Which strain along [1-100] under uniaxial stress gives Co3RuSi4 (R3) a volume per atom of 11.402 Å³, to a tolerance of 0.008 Å³? Runs with SevenNet-0 in SevenNet settle the question. Only the settings -4.5, -3, -1.5 and 0 % may be used for the runs.

The first calculation, at 0 %, yields 11.458 Å³. It is known that stretching a crystal usually gives it more volume. With the current value too high, the appropriate next setting is therefore -3 %, giving 11.349 Å³. Linear estimation from the last two runs suggests -1.5 %. Taking the nearest available setting, -1.5 %, one obtains 11.402 Å³. This falls within the tolerance of the target, so the search ends.